### Matching a set effective electron mass within crystals of three elements

Which of 9 crystals of three elements has an effective electron mass of 0.20 mₑ, within 0.01 mₑ? The effective electron mass is calculated for one candidate at a time with PBEsol+D3(BJ) in VASP. The crystal structures had been relaxed beforehand with r2SCAN. Candidates and their minimum direct gap, from prior calculations:

| candidate | structure | minimum direct gap (eV) |
|---|---|---|
| InAlSb2 | I-42d | 0.5 |
| Ga7As6P | R3 | 0.6 |
| Al3InO6 | R-3 | 3.9 |
| SrCa2As2 | P-3m1 | 1.7 |
| GaAlAs2 | Cm | 0.8 |
| GaIn3S6 | R3 | 0.5 |
| AlInP2 | I-42d | 1.6 |
| AlInAs2 | I-42d | 0.7 |
| SrGa2Se4 | Cccm | 1.9 |

The choice follows a trend seen in earlier results for crystals of three elements: where the minimum direct gap is larger, the effective electron mass is mostly larger.

For SrGa2Se4, the first candidate, the effective electron mass comes out as 0.36 mₑ. To bring the value down, GaAlAs2 is taken next, with a smaller minimum direct gap of 0.8 eV. It gives 0.09 mₑ. A straight line through the last two results puts the target at a minimum direct gap of about 1.2 eV. Of the remaining candidates, AlInP2 comes nearest, with 1.6 eV. It gives 0.34 mₑ. Outcome: none. Interval for the minimum direct gap, from the results and the search rule: 0.8 eV to 1.6 eV. Untried candidates in that interval: none. Closest result: GaAlAs2, 0.09 mₑ.